We have been working through 8 crystals of the CdI2 type to find one with a maximum zone-centre phonon frequency without LO shift of 398 cm⁻¹, within 10 cm⁻¹, by calculating the maximum zone-centre phonon frequency without LO shift of each candidate in turn with PBE in GPAW.

Earlier calculations have already given the mean nearest-neighbour distance for every candidate, and these values are collected in the following table.

| candidate | mean nearest-neighbour distance (Å) |
|---|---|
| PdTe2 | 2.73 |
| Cu2Ir | 2.59 |
| Al2Si | 2.75 |
| LiAu2 | 2.71 |
| Ta2C | 2.20 |
| Al2Sn | 2.91 |
| Ti2O | 2.15 |
| Al2Ge | 2.84 |

The selection was guided by the trend seen earlier for crystals of the CdI2 type, in which a larger mean nearest-neighbour distance mostly comes with a lower maximum zone-centre phonon frequency without LO shift.

1. The first candidate was Ti2O, whose maximum zone-centre phonon frequency without LO shift came out as 479 cm⁻¹.
2. The result was too high. We therefore chose a candidate with a larger mean nearest-neighbour distance, Ta2C with 2.20 Å, and obtained 649 cm⁻¹.
3. The value for Ta2C went the wrong way, contrary to the rule we had assumed, so other influences besides the mean nearest-neighbour distance must play a part. We kept searching. With the value above the target, we moved to LiAu2, whose mean nearest-neighbour distance of 2.71 Å is larger, and found 400 cm⁻¹.

The target of 398 cm⁻¹ is therefore met by LiAu2, with a value of 400 cm⁻¹, and three runs were needed to find it.